### Choosing the biaxial strain in the (001) plane at which Ti2SiGe (Pmmm) attains a required mean nearest-neighbour distance

At which biaxial strain in the (001) plane does the mean nearest-neighbour distance of Ti2SiGe (Pmmm) reach 2.6603 Å, to within 0.0020 Å? Calculations with PBE in Quantum ESPRESSO are used to find out. The choice of settings is limited to -0.5, 0, +0.5 and +1 %, and no further values can be calculated.

The search starts at 0 %. The result there is 2.6327 Å. As things stand the result is too low. We know that stretching a crystal usually moves its atoms apart, and this points towards +1 %. That setting gives 2.6590 Å. With 2.6590 Å at +1 %, the result is close enough to 2.6603 Å, and the search ends after two runs.